The aim here is to find the biaxial strain in the (001) plane that gives FeNi2Pt3 (P2/m) a mean nearest-neighbour distance of 2.578 Å within 0.002 Å. All calculations were done with EAM in LAMMPS. Only -1.6, -0.8, 0, +0.8 and +1.6 % can be used as settings.

At +1.6 %, the first calculation yields 2.595 Å.

I found the value to be too high. As stretching a crystal usually moves its atoms apart, the next setting to try was +0.8 %, and it gave 2.594 Å.

Since the last step did not go far enough, I moved on to -0.8 % and obtained 2.577 Å.

The value is within the tolerance, so the search was complete after three runs.

An interpolation between the runs places exactly 2.578 Å at about -0.706 %.